## Finding the biaxial strain in the (0001) plane that gives Ni3S2 (R32) a target volume per atom

At which biaxial strain in the (0001) plane does the volume per atom of Ni3S2 (R32) come to 13.00 Å³, within 0.05 Å³? To answer this, PBE calculations are run in the unnamed plane-wave code at several settings. The set of settings for which runs can be carried out is fixed to -3, -1.5, 0, +1.5 and +3 %.

Starting at 0 %, the calculation returns 13.49 Å³.

The next setting follows from the fact that stretching a crystal usually gives it more volume. Since the value so far is too high, the run is made at −3 %, and the result is 13.01 Å³. The search is complete after two runs, because this value is within the tolerance.